### Matching the density of Ba2ZrPbO6 (P4/mmm) to a goal through the biaxial strain in the (110) plane

At what biaxial strain in the (110) plane does the density of Ba2ZrPbO6 (P4/mmm) come to 7.184 g/cm³, within 0.010 g/cm³? Calculations with vdW-DF-C09 in SIESTA answer this. The available settings are limited to -1, -0.5, 0, +0.5 and +1 %.

The first calculation is done at 0 %. It comes out at 7.236 g/cm³. Our current value is too high, and stretching a crystal usually lowers its density. The search therefore moves to +1 %, which gives 7.129 g/cm³.

A straight line through the last two runs reaches the target at about +0.49 %. The nearest setting available is +0.5 %, which gives 7.183 g/cm³. The result is close enough to the target, so we are done after three runs.